Which of 10 films with (10-10) faces has a surface energy of 0.296 J/m², within 0.070 J/m²? The surface energy is calculated with PBEsol in GPAW 26.7.0, one candidate at a time.

The mean nearest-neighbour distance of each candidate, known from earlier calculations, is listed below.

```json
[
  {"candidate": "Sr(10-10)", "crystal structure": "hcp", "film": "7.2 Å", "mean nearest-neighbour distance (Å)": 4.07},
  {"candidate": "CdTe(10-10)", "crystal structure": "wurtzite", "film": "11.9 Å", "mean nearest-neighbour distance (Å)": 2.76},
  {"candidate": "BaTl2(10-10)", "crystal structure": "P6_3/mmc", "film": "13.6 Å", "mean nearest-neighbour distance (Å)": 3.27},
  {"candidate": "ZnTe(10-10)", "crystal structure": "P6_3mc", "film": "12.4 Å", "mean nearest-neighbour distance (Å)": 2.55},
  {"candidate": "HfNbC2(10-10)", "crystal structure": "R-3m", "film": "4.6 Å", "mean nearest-neighbour distance (Å)": 2.08},
  {"candidate": "Al2Cu(10-10)", "crystal structure": "CdI2 type", "film": "4.9 Å", "mean nearest-neighbour distance (Å)": 2.43},
  {"candidate": "HgS(10-10)", "crystal structure": "P3_221", "film": "8.3 Å", "mean nearest-neighbour distance (Å)": 2.37},
  {"candidate": "Al3Pt2(10-10)", "crystal structure": "P-3m1", "film": "7.3 Å", "mean nearest-neighbour distance (Å)": 2.47},
  {"candidate": "Cu(10-10)", "crystal structure": "hcp", "film": "6.6 Å", "mean nearest-neighbour distance (Å)": 2.47},
  {"candidate": "RbZnBr3(10-10)", "crystal structure": "P6_3/mmc", "film": "12.7 Å", "mean nearest-neighbour distance (Å)": 2.77}
]
```

For films with (10-10) faces, earlier results link a larger mean nearest-neighbour distance to a lower surface energy in most cases. The choice follows this rule.

For RbZnBr3(10-10), the first candidate, the surface energy is 0.085 J/m². The value falls short of the target, so the next candidate has a smaller mean nearest-neighbour distance. CdTe(10-10), at 2.76 Å, gives 0.247 J/m². This meets the target within the tolerance, so the search ends here with this crystal.